Which of 11 films with (0001) faces has a work function of 4.82 eV, within 0.07 eV? We calculate the work function for one candidate at a time with r2SCAN in VASP.

For each candidate, the mean nearest-neighbour distance is known from earlier calculations. The table shows these values.

| candidate | crystal structure | film | mean nearest-neighbour distance (Å) |
|---|---|---|---|
| Ru(0001) | hcp | 12.9 Å | 2.5908 |
| La(0001) | hcp | 14.9 Å | 3.6846 |
| LiSc(0001) | – | 10 Å, Sc at the surface | 3.0527 |
| GaAs(0001) | R-3m | 20.0 Å | 2.4640 |
| Sb(0001) | R-3m | 7.4 Å | 2.9303 |
| BaPb3(0001) | R-3m | 5.7 Å | 3.3312 |
| Hf(0001) | hcp | 7.5 Å | 3.0426 |
| ZnAg3(0001) | P6_3/mmc | 11.6 Å | 2.8340 |
| LiAu(0001) | – | 10 Å, Au at the surface | 2.5931 |
| WSn2(0001) | P6_222 | 10.0 Å | 2.7599 |
| ScSn3(0001) | P6_3/mmc | 8.4 Å | 3.0575 |

Earlier results for films with (0001) faces show that those with a larger mean nearest-neighbour distance mostly have a smaller work function. This guides the choice. First we calculate Ru(0001). The work function is 5.00 eV. The result is above the target. Next is WSn2(0001), whose mean nearest-neighbour distance is larger, at 2.7599 Å. It gives 4.21 eV. A straight line through the last two results points to a mean nearest-neighbour distance of about 2.6293 Å. So LiAu(0001), with 2.5931 Å, is next. This gives 4.41 eV. After three runs, the search stopped without a hit. The expected range for the mean nearest-neighbour distance is 2.5908 Å to 2.5931 Å. This follows from the results and the rule used to pick candidates. No untried candidate is inside this range. The best result was 5.00 eV, for Ru(0001).